A search by elastic constant C13 among crystals that contain zinc

We search 11 crystals that contain zinc for one whose elastic constant C13 equals 38.6 GPa within 3.0 GPa. Each candidate in turn gets a calculation with MACE-MPA-0+D3(BJ) in MACE 0.3.16. Earlier calculations give the formation energy of each candidate, as the following table lists.

| candidate | formation energy (eV/atom) |
|---|---|
| MgZn2Se3 (P3m1) | -0.86 |
| MgZn4S5 (R3m) | -0.99 |
| Mg2Zn5O7 (R3m) | -1.93 |
| MgZnCd2S4 (P3m1) | -0.91 |
| La2ZnO4 (I4/mmm) | -2.99 |
| Zn4SiGeSn2O12 (R3) | -1.86 |
| Zn4Si3GeSb8 (P-4) | 0.09 |
| MgZnCd2Se4 (P3m1) | -0.76 |
| MgZnCd2O4 (P3m1) | -1.63 |
| Sc2Zn2CdO6 (R3m) | -2.41 |
| MgZnCd2Te4 (P3m1) | -0.46 |

To choose among the candidates, the search uses what earlier results show for crystals that contain zinc, namely that a higher formation energy mostly comes with a lower elastic constant C13.

A first calculation for MgZnCd2O4 yields 83.3 GPa. This is too high, so the next candidate has a higher formation energy: MgZnCd2Te4, with -0.46 eV/atom. It gives 27.4 GPa. The last two points, on a straight line, place the target near a formation energy of -0.69 eV/atom. We choose MgZnCd2Se4, whose formation energy of -0.76 eV/atom comes closest, and obtain 32.2 GPa. From a straight line through the last two results, the target corresponds to a formation energy of about -1.16 eV/atom. Of the crystals left, MgZn4S5 (-0.99 eV/atom) fits best and returns 45.1 GPa. A straight line through the last two results puts the target at a formation energy of about -0.87 eV/atom. Among the crystals left, MgZn2Se3 comes nearest with -0.86 eV/atom, and it gives 36.9 GPa. This value meets the target of 38.6 GPa, so the search has found its crystal.